Which of the crystals that contain magnesium has the wanted band gap

So here's the problem: of 13 crystals that contain magnesium, which one has a band gap of 2.1 eV, to within 0.2 eV? We'll compute the band gap one candidate at a time, with PBE in GPAW 26.7.0. Each candidate's formation energy is already known from earlier calculations, and the table shows them.

```
candidate	structure	formation energy (eV/atom)
MgHfIn2O6	P-6m2	-2.12
CaMg	R-3m	0.06
LiMg2Ga	Heusler	-0.17
MgSiN2	Pna2_1	-1.12
MgTiO3	C2/c	-2.87
MgCdW2O6	R3	-1.71
Mg2SeS	P4/mmm	-1.32
Mg6Te5S	Cm	-0.95
Mg14HfSn	Amm2	0.00
MgZnTe2	Pmn2_1	-0.66
MgPdPt2N3F3	Pm	-0.45
Mg2HgTe2Se	I-4m2	-0.75
MgZn3Se4	P3m1	-0.84
```

The choice is guided by earlier results for crystals that contain magnesium, in which a higher formation energy mostly came with a smaller band gap.

Let's begin with MgSiN2. Its band gap is 4.0 eV. The value is above the target, so we move to Mg14HfSn, with its higher formation energy of 0.00 eV/atom. It gives 0.0 eV. A straight line through the last two results puts the target at a formation energy of about -0.59 eV/atom. Of the crystals left, MgZnTe2 comes nearest with -0.66 eV/atom, and it gives 1.6 eV. If we draw a straight line through the last two points, the target sits at a formation energy near -0.87 eV/atom. The closest remaining candidate is MgZn3Se4, at -0.84 eV/atom, which gives 1.3 eV. The rule of thumb doesn't hold for MgZn3Se4: the result got further from the target, so other things matter besides the formation energy. We're under the target, so the next candidate should have a lower formation energy. Mg6Te5S has -0.95 eV/atom, and it comes out at 2.0 eV. With 2.0 eV, Mg6Te5S is within the tolerance, and we can stop after five runs.